Finding the biaxial strain in the (001) plane that gives PbClF (P4/nmm) a set birefringence

We look for the biaxial strain in the (001) plane that brings the birefringence of PbClF (P4/nmm) to -0.16, to within 0.01, with PBE calculations run in VASP 6.6.1. You can run the calculation at -3, -1.5, 0, +1.5 and +3 %, but at no other setting.

We start at 0 % and obtain -0.13.

That is too high, and one run does not show which way to go, so a second run follows at -1.5 %: -0.16.

The result is close enough to -0.16, and the search ends here.